Problem: for NiSi2 (fluorite), which pressure brings the mean nearest-neighbour distance to 2.310 Å within 0.004 Å? Each trial is a PBE calculation in SIESTA. The search is restricted to 0, 4, 8, 12 and 16 GPa, since no other settings can be run.

The first run, at 0 GPa, gives 2.365 Å. So far the result is too high, and pressure usually brings the atoms closer together. This points to 4 GPa, which gives 2.345 Å. A linear estimate gives about 11.0 GPa. The nearest setting that can be run is 12 GPa. It gives 2.310 Å. The run at 12 GPa gives 2.310 Å, close enough to 2.310 Å. That ends the search after three runs.

The table below collects each run in turn, from first to last.

```
pressure (GPa)  mean nearest-neighbour distance (Å)
0                                             2.365
4                                             2.345
12                                            2.310
```